Control of volume per atom in Na2CuAgO4 (Amm2) by biaxial strain in the (100) plane

At which biaxial strain in the (100) plane does the volume per atom of Na2CuAgO4 (Amm2) reach 14.7 Å³, within 0.1 Å³? This is answered by calculations with PBE in VASP 6.6.1. The setting can take only the values 0, +0.5, +1 and +1.5 %, and each run uses one of these.

We begin at +1 %, which yields 15.0 Å³. So far the value is too high. It is known that stretching a crystal usually gives it more volume. The search therefore moves to +0.5 %, with the result 14.9 Å³. The change was in the right direction but too small. Going on to 0 % gives 14.7 Å³. Since this value is within the tolerance, no further run is needed. In total, the search took three runs.